The task: find the pressure at which InAgPCl (P-6m2) has a density of 4.75 g/cm³, within 0.03 g/cm³. We use PBE in VASP for each run. Only a fixed set of settings can be run: 0, 2, 4 and 6 GPa.

At 0 GPa, the first run gives 4.54 g/cm³.

The last value was too low. Since pressure raises the density, the right move is toward 2 GPa. The result there is 4.75 g/cm³. This is close enough to the target of 4.75 g/cm³, and we stop after two runs.